Among 14 crystals that contain indium, a crystal is sought whose shear modulus lies within 2 GPa of 20 GPa. The shear modulus is obtained candidate by candidate from PET-OMat-S calculations in UPET. Earlier calculations provide the formation energy for every candidate, as set out in the following table.

| candidate | structure | formation energy (eV/atom) |
|---|---|---|
| ScNbInC | P-6m2 | -0.55 |
| Al2In3As2P3 | Cm | -0.35 |
| Al2GaInSbAs3 | Pm | -0.27 |
| In5B2As3P4 | R3m | 0.15 |
| In2Co3Pd3Sb2 | Pmm2 | -0.11 |
| InAgAu4Sn6 | P3m1 | -0.11 |
| InCuSn | half-Heusler | -0.01 |
| TiIn6W | C2/m | 0.26 |
| La2In8Co | P4/mmm | -0.37 |
| AlIn3Sb3As | Pm | -0.13 |
| K2InTl | F-43m | -0.06 |
| Al2GaIn5Te8 | C2 | -0.34 |
| AlGaIn6N8 | P3m1 | -0.20 |
| InSbAsN | P3m1 | 0.35 |

For crystals that contain indium, a higher formation energy has mostly been accompanied by a lower shear modulus in earlier results. This relation is used to direct the search.

The search started from In2Co3Pd3Sb2, for which the calculated shear modulus is 31 GPa.

The last result is too high, so a crystal with a higher formation energy was taken next: InCuSn, with a formation energy of -0.01 eV/atom. It gave 19 GPa.

This crystal meets the requirement, and the search is accordingly closed.